For MgGeO3 (Pnma), find the strain along [001] under uniaxial stress that gives a mean nearest-neighbour distance of 1.9158 Å, within 0.0007 Å. Method PBEsol, program VASP. Choice of setting is restricted to -3, -1.5, 0, +1.5 and +3 %.

Start at 0 %, giving 1.9260 Å.
Value too high. Because stretching a crystal usually moves its atoms apart, the search moves to -3 %. Result: 1.9159 Å.
The target of 1.9158 Å is met within tolerance, so the search stops here.